Using PBE in ABINIT, we will search for the biaxial strain in the (0001) plane at which the volume per atom of GeO2 (P3_221) comes to 14.040 Å³, allowing a deviation of 0.040 Å³. You cannot pick any value you like here. Runs are possible at -1.2, 0, +1.2 and +2.4 %, and at no other settings.

At 0 %, the first run comes out at 14.284 Å³. So far the value is too high. Since stretching a crystal usually gives it more volume, the next setting should lie on the side this points to, so we try -1.2 %. It gives 14.027 Å³. Here the result matches the target of 14.040 Å³ within the tolerance, and the search ends. If we interpolate between the runs, the setting for exactly 14.040 Å³ comes out at about -1.14 %.